An ionisation energy of 6.357 eV, within 0.070 eV, is the target for a search among 10 films with (11-20) faces that contain selenium. The calculations use PBEsol in GPAW, one candidate after another.

Each candidate's band gap, as found in earlier calculations, appears in the table below.

| candidate | crystal structure | film | band gap (eV) |
|---|---|---|---|
| Y3Al3Se2O7(11-20) | – | 8 Å, Se at the surface | 2.5 |
| Zn3TeSeS(11-20) | P3m1 | 4.0 Å | 2.6 |
| Zn4SeS3(11-20) | P3m1 | 5.7 Å | 2.5 |
| MnCdTeSe(11-20) | R3m | 8.7 Å | 0.3 |
| SnPbSeS(11-20) | P3m1 | 8.2 Å | 0.6 |
| MgCdSe2(11-20) | P3m1 | 10.7 Å | 1.9 |
| MgCdSeS(11-20) | P3m1 | 6.3 Å | 2.4 |
| BeCdSeS(11-20) | R3m | 7.7 Å | 2.3 |
| Ge2SnSe3(11-20) | P3m1 | 6.0 Å | 0.4 |
| MgSe(11-20) | wurtzite | 8.4 Å | 2.8 |

For films with (11-20) faces that contain selenium, earlier results link a larger band gap to a higher ionisation energy in most cases. The choice of the next candidate follows this trend. The calculation for MnCdTeSe(11-20) comes first and yields 4.711 eV. To raise the result, a crystal with a larger band gap is taken: BeCdSeS(11-20) (2.3 eV). Its result is 6.058 eV. A straight line through the last two results puts the target at a band gap of about 2.7 eV. Of the crystals left, MgSe(11-20) comes nearest (2.8 eV) and gives 6.359 eV. This crystal meets the target of 6.357 eV within the tolerance and is the one that was looked for.